Target: a net spin moment per atom of 1.46 μB, within 0.06 μB, among 12 crystals of space group Fm-3m. Method: PBEsol in GPAW, one candidate per run. Lattice and atomic positions were taken from an earlier relaxation carried out with PBE.

Before the search starts, the density of states near the Fermi level of the candidates is already available from earlier calculations. The values are collected here.

| candidate | DOS within 0.2 eV of the Fermi level (states/eV per atom) |
|---|---|
| Ba2CaOsO6 | 0.5 |
| Ba2LaIrO6 | 0.4 |
| Mg7Mn | 0.7 |
| CoGe2TeO6 | 0.6 |
| Fe3Pb | 1.0 |
| Ba2RuSnO6 | 0.5 |
| Sr2MgReO6 | 0.4 |
| AlFe3 | 0.9 |
| La2TiCoO6 | 0.5 |
| Fe3Sn | 0.9 |
| ZrFePb2O6 | 0.4 |
| TaRuPb2O6 | 0.4 |

In earlier results for crystals of space group Fm-3m, those with a higher density of states near the Fermi level mostly also had a larger net spin moment per atom. This trend is used to decide which candidate to try next.

The first candidate is Ba2LaIrO6, with a net spin moment per atom of 0.20 μB. Since the value is too low, the next crystal should have a higher density of states near the Fermi level. The choice is AlFe3, at 0.9 states/eV per atom, and it yields 1.49 μB. That is within the tolerance, so this is the crystal the search was meant to find.